Finding a crystal with a wanted minimum direct gap among crystals that contain platinum

Using PBE in GPAW 26.7.0, we will calculate the minimum direct gap of 9 crystals that contain platinum one by one until we find one at 1.72 eV, allowing a deviation of 0.05 eV.

From earlier calculations we already know the formation energy of each candidate. The table lists them.

| candidate | formation energy (eV/atom) |
|---|---|
| TiPtSi (half-Heusler) | −0.92 |
| HfPtSi (half-Heusler) | −0.98 |
| ZrPtSi (half-Heusler) | −1.02 |
| BaPt2S3 (P4_12_12) | −0.99 |
| ZnPtSe2 (C2/m) | −0.30 |
| PtTeS (F-43m) | −0.36 |
| Sr3MgPtO6 (R-3c) | −2.23 |
| ZnHgPt2F12 (P-1) | −1.56 |
| Zr2PdPtSiGe (Pmm2) | −0.90 |

Earlier results for crystals that contain platinum show that those with a higher formation energy mostly have a smaller minimum direct gap. We can use this to guide the choice. Starting with Zr2PdPtSiGe, the calculation yields 0.90 eV. That falls short, so the next candidate is ZnHgPt2F12, with a lower formation energy of −1.56 eV/atom. Its result is 1.78 eV. That is too high, so next is a crystal with a higher formation energy: ZrPtSi, at −1.02 eV/atom. It gives 1.85 eV. Contrary to expectation, ZrPtSi moved the result away from the target. The formation energy alone does not decide the outcome, and the search goes on. Because the result is too high, we choose TiPtSi, whose formation energy of −0.92 eV/atom is higher. Its result is 1.74 eV. This crystal matches the target, which ends the search after four runs.